# Finding the strain along [001] under uniaxial stress at which BP (zinc blende) reaches a given volume per atom

The target is a volume per atom of 11.579 Å³ for BP (zinc blende), within 0.009 Å³, and the setting to find is the strain along [001] under uniaxial stress. The runs used HSE06 in the unnamed code. The available settings for runs are -2.4, -1.6, -0.8 and 0 %, and no others.

Starting at −0.8 % gives 11.514 Å³. The value so far is too low. Since stretching a crystal usually gives it more volume, the next run was 0 %, which gave 11.573 Å³. The result is within the tolerance. The search is finished after two runs.